The task in this exercise is to find the biaxial strain in the (11-20) plane that brings the strain normal to the plane of BaTiO3 (R3m) to 0.67 %, to within 0.06 %, using PBEsol as implemented in CP2K. Calculations are available only at the following settings: -1.6, -0.8, +0.8 and +1.6 %.

To start, we try −0.8 %, which gives 0.34 %.
The value so far is too low. Because a crystal that is stretched in a plane usually gets thinner across it, the next setting should lie on the side this indicates, so we try −1.6 %. It gives 0.70 %.
That value lies close enough to the target of 0.67 %, and the search stops after two runs.